Among 10 crystals of three elements, we look for a minimum direct gap of 2.03 eV. Anything within 0.10 eV will do. The minimum direct gap comes from TPSS calculations in VASP 6.6.1, done for one candidate after another.

The table below lists the formation energy for each candidate. These values come from earlier calculations.

| candidate | formation energy (eV/atom) |
|---|---|
| Tl3AsSe3 (R3m) | −0.3267 |
| CsSnI3 (cubic perovskite) | −1.0633 |
| SrZrO3 (R-3c) | −3.3699 |
| CaZn3O4 (I-42m) | −1.7689 |
| Al2TeS2 (I4_1md) | −0.9083 |
| Ga4As3P (Pm) | −0.3449 |
| HfZnO3 (R3c) | −2.6829 |
| GaInN2 (R-3m) | 0.1042 |
| MgHfO3 (R3c) | −3.2678 |
| SrZrO3 (cubic perovskite) | −3.3302 |

For crystals of three elements, past results show a trend. When the formation energy is higher, the minimum direct gap is mostly smaller. We let this guide the search. We begin with Al2TeS2. Its calculated minimum direct gap is 2.98 eV. Too high, so the next pick has a higher formation energy. That is Tl3AsSe3, at −0.3267 eV/atom, and it comes out at 0.57 eV. A linear estimate gives a formation energy of about −0.6790 eV/atom. We choose Ga4As3P, whose formation energy of −0.3449 eV/atom is the closest remaining. The calculation gives 0.73 eV. The search is over, and it found no match. Keep in mind what the rule told us. The wanted formation energy lies between −0.9083 eV/atom and −0.3449 eV/atom. Every untried candidate falls outside this range. For reference, Al2TeS2 gave the closest result, 2.98 eV.